## Screening crystals that contain zinc by formation energy

Among 10 crystals that contain zinc, we search for one whose formation energy is -0.687 eV/atom within 0.060 eV/atom. The candidates are calculated one by one with r2SCAN, using the unnamed code. We start from the known mean atomic mass of each candidate, listed here.

| candidate | structure | mean atomic mass (u) |
|---|---|---|
| MgZnCd2O4 | Amm2 | 47 |
| Zn4BeTe2Se3 | Imm2 | 76 |
| ZnSiO3 | Pbcm | 28 |
| ZnBeS2 | I-42d | 35 |
| ScZnTlO4 | R3m | 54 |
| Zn2AlAgSO3 | Cm | 43 |
| HgZnTe2 | R3m | 130 |
| MgZn2O3 | Imm2 | 34 |
| Zn2Cd2Te3Se | P3m1 | 102 |
| Zn2BeSe2S | P3m1 | 55 |

To choose among the candidates, we relied on a trend seen in earlier results for crystals that contain zinc: a higher mean atomic mass mostly comes with a higher formation energy.

The first candidate is Zn2AlAgSO3, and its formation energy comes out as -1.568 eV/atom. Too low, so we move to a higher mean atomic mass. The candidate Zn4BeTe2Se3 has 76 u and gives -0.698 eV/atom. This crystal is the one the search was after. Finding it took two runs in total.